A target density among crystals of space group Immm that contain sulfur

Target: a density of 4.4 g/cm³, within 0.1 g/cm³. Candidates: 13 crystals of space group Immm that contain sulfur. Each is calculated in turn with r2SCAN in VASP. Candidates with their known mean atomic mass:

```
candidate  mean atomic mass (u)
SnPb4S5                  110.78
Ag3SF2                    65.61
BaS2                      67.15
CdPb2S3                  103.83
ZnPb2S3                   95.99
CrGe2S3                   48.91
TaNbS5                    62.02
BiSbS3                    85.38
Sn3PbSeS3                 92.31
CrGe2SeS2                 56.72
Pb5Se2S3                 129.01
Hf2SN2                    83.41
Pb5Se4S                  138.39
```

In earlier results for crystals of space group Immm that contain sulfur, mean atomic mass and density mostly rise together. A candidate with a higher mean atomic mass is therefore expected to have a higher density. The search starts with CdPb2S3, which gives 7.0 g/cm³. Since the value is too high, CrGe2SeS2 is tried next for its lower mean atomic mass of 56.72 u. It gives 4.9 g/cm³. Above the target. CrGe2S3 has a lower mean atomic mass, 48.91 u, and gives 4.4 g/cm³. The result lies within the tolerance, so this is the crystal being sought.